Aim: find the biaxial strain in its plane at which GaIn3Te4 (single layer) has a minimum direct gap of 0.74 eV, within 0.03 eV. Method: BLYP, run in SIESTA. The structures had been relaxed beforehand with PBE. Runs are possible only at 0, +1.5, +3 and +4.5 %.

At 0 %, the first calculation gives 1.36 eV. Since the first run sat at the edge of the available settings and its value was too high, the remaining settings all lie on one side. Of these, +1.5 % is tried next and gives 1.13 eV.

A straight line through the last two runs reaches the target at about +4.0 %. The nearest available setting, +4.5 %, gives 0.74 eV. This is close enough, and the search ends.